# A target maximum gap near the Fermi level among phosphorus-doped crystals

The aim is to find, among 14 phosphorus-doped crystals, one with a maximum gap near the Fermi level of 1.36 eV to within 0.10 eV. Each candidate was calculated in turn with r2SCAN+D3(BJ)-ATM in the unnamed plane-wave code.

The distance to the site's neighbours of each candidate is already known from earlier calculations:

| candidate | crystal structure | defect | mean distance to neighbours (Å) |
|---|---|---|---|
| GaAgSe2 | I-42d | P-doped, cell of 32 atoms | 2.3596 |
| Ba3In2SeO5 | P4/mmm | P-doped, cell of 44 atoms | 3.8570 |
| WMo3S8 | Pmm2 | P-doped, cell of 24 atoms | 2.4097 |
| Bi2TeI | R-3m | P-doped, cell of 32 atoms | 2.7308 |
| Cd3SeS2 | Cm | P-doped, cell of 36 atoms | 2.4997 |
| CuBC4N4 | P-43m | P-doped, cell of 40 atoms | 1.5350 |
| GaAs | zinc blende | P-doped, cell of 32 atoms | 2.5177 |
| As2Te3 | R-3m | P-doped, cell of 35 atoms | 2.8274 |
| BaZrO3 | cubic perovskite | P-doped, cell of 40 atoms | 2.4347 |
| NbAlO4 | C2/m | P-doped, cell of 48 atoms | 2.2740 |
| Ba2LaTaO6 | R-3 | P-doped, cell of 30 atoms | 2.5690 |
| MgO | I4/mmm | P-doped, +0.8% biaxial strain in the (001) plane, cell of 54 atoms | 2.3189 |
| GeBiTe3 | P-31m | P-doped, cell of 30 atoms | 2.3043 |
| SnSe2 | CdI2 type | P-doped, cell of 27 atoms | 2.5656 |

Earlier results for phosphorus-doped crystals suggest that the maximum gap near the Fermi level is mostly smaller where the distance to the site's neighbours is larger, and the search uses this as a guide.

The first candidate is P-doped Ba3In2SeO5, with a maximum gap near the Fermi level of 0.25 eV.

Below the target, hence a smaller distance to the site's neighbours: P-doped As2Te3, with 2.8274 Å, gives 0.40 eV.

The result is below the target, so we moved to P-doped MgO, whose distance to the site's neighbours is smaller at 2.3189 Å. It gives 3.40 eV.

A linear estimate from the last two points suggests a distance to the site's neighbours near 2.6647 Å. The closest remaining candidate is P-doped Bi2TeI, at 2.7308 Å, giving 0.49 eV.

A straight line through the last two results puts the target at a distance to the site's neighbours of about 2.6077 Å. Of those left, P-doped Ba2LaTaO6 comes nearest (2.5690 Å), and it gives 0.99 eV.

From the last two runs, a linear estimate points to a distance to the site's neighbours of about 2.4493 Å. P-doped BaZrO3, with 2.4347 Å, is closest among the rest and yields 1.40 eV.

So this is the one, and the search is complete after six runs.